### Reaching a target volume per atom in Ta3Mo3C4 (P3m1) by varying the biaxial strain in the (0001) plane

Goal: a volume per atom of 12.491 Å³ for Ta3Mo3C4 (P3m1), within 0.020 Å³, by choosing the biaxial strain in the (0001) plane. Method: PBE, run in VASP. Runs are available only at -0.8, 0, +0.8 and +1.6 %.

The starting point is 0 %. There the value is 12.365 Å³. At this point the value is too low. A known fact helps here: stretching a crystal usually gives it more volume. It points the search toward +0.8 %. The value for +0.8 % is 12.489 Å³. This meets the target within the tolerance. The search took two runs.